Selection of a crystal with a given minimum optical phonon frequency from crystals of space group P3m1

Target: minimum optical phonon frequency of 143.8 cm⁻¹, tolerance 4.0 cm⁻¹. Candidates: 12 crystals of space group P3m1. Method: r2SCAN. Program: VASP. Calculations are made one candidate at a time. The candidates and their mean nearest-neighbour distance, as obtained in earlier calculations:

```
candidate  mean nearest-neighbour distance (Å)
Ga2InAsP2                               2.4199
Al3Bi2As                                2.6032
Ga2BSbAs2                               2.2999
B4Sb2AsP                                2.1017
BSbP2                                   2.1023
CaGaGeH                                 2.0763
Ga3SbAs2                                2.4907
BaMg2AsP                                2.7762
SiGe2                                   2.4040
NbGe2B                                  2.2699
CdHgS2                                  2.5558
AlInAs2                                 2.5043
```

Selection rule, valid for crystals of space group P3m1: a larger mean nearest-neighbour distance mostly indicates a lower minimum optical phonon frequency, according to earlier results.

For SiGe2, the first crystal calculated, the minimum optical phonon frequency comes out as 71.5 cm⁻¹.

Since the value falls short of the target, the search moves to a smaller mean nearest-neighbour distance. CaGaGeH, at 2.0763 Å, gives 144.2 cm⁻¹.

The value lies within the tolerance around the target of 143.8 cm⁻¹, so this crystal is the one sought.